## Finding the pressure that gives MgF2 (rutile) a desired lattice parameter a

We want to find the pressure at which MgF2 (rutile) has a lattice parameter a of 4.55 Å, to within 0.01 Å, using PBE calculations in GPAW. Calculations are available only at the following settings: 0, 3, 6 and 9 GPa.

A first calculation at 0 GPa yields 4.69 Å. The value so far is too high. Since pressure usually shortens the lattice parameters, the next setting to try is 3 GPa, which gives 4.64 Å.

A straight line through the last two runs reaches the target at about 8.4 GPa. The nearest available setting is 9 GPa, which gives 4.56 Å. This is close enough to 4.55 Å to end the search, which took three runs in total.